**Strain normal to the plane of Cd2SeS (P3m1) as a function of biaxial strain in the (0001) plane**

Calculations with PBE+D4 in CP2K 2026.2 were used to determine the biaxial strain in the (0001) plane at which the strain normal to the plane of Cd2SeS (P3m1) reaches 0.73 %, within 0.09 %. No settings other than -1, -0.5, +0.5 and +1 % were considered in the calculations.

The first run, at +1 %, gives -0.92 %. The next run used +0.5 %, which gave -0.46 %. This setting was chosen on the side indicated by physics, since a crystal that is stretched in a plane usually gets thinner across it and the preceding value was too low. The last two runs, joined by a straight line, place the target at about -0.79 %. At -1 %, the nearest setting available, 0.94 % is obtained. Since the target falls between the results at -1 % and +0.5 %, the next run is made at -0.5 %, between the two. It yields 0.47 %. Although 0.73 % is bracketed by the results for -1 % and -0.5 %, which are neighbouring settings, neither result is close enough to it. No finer setting is available. The best result is 0.94 %, for -1 %, and linear interpolation puts the target at about -0.78 %.